Which of 9 crystals of space group P6_3mc that contain sulfur has a band gap of 1.27 eV, within 0.05 eV? Band gap is calculated one candidate at a time with optB88-vdW in CP2K.

Mean atomic mass, already known, for each candidate:

```
candidate  mean atomic mass (u)
CdS                       72.23
GaInS2                    62.17
TaSeS                     97.33
MoTeS                     85.20
HgS                      116.33
Al2SeS                    41.25
ReTeS                    115.29
SnS2                      60.94
HfS2                      80.87
```

The choice is guided by earlier results for crystals of space group P6_3mc that contain sulfur: where the mean atomic mass is higher, the band gap is mostly smaller.

Start with SnS2. Its band gap is 0.81 eV.

The value lies below the target, and a candidate with a lower mean atomic mass is taken: Al2SeS (41.25 u), which gives 1.30 eV.

That meets the target. The search ends with this crystal after two runs.